The density of Al2GaSb3 (P3m1) depends on the biaxial strain in the (10-10) plane. We look for the biaxial strain in the (10-10) plane at which it equals 4.57 g/cm³, within 0.01 g/cm³. All runs use PBEsol in the unnamed code. The allowed settings are 0, +0.8, +1.6 and +2.4 %, and no others.

We begin at +2.4 %. The result is 4.52 g/cm³.

We have a value that is too low. It is known that stretching a crystal usually lowers its density. That points the search toward +0.8 %. With +0.8 % we obtain 4.62 g/cm³.

The linear estimate is +1.60 %. Of the available settings, +1.6 % is nearest. It yields 4.57 g/cm³.

The tolerance is met. The search took three runs.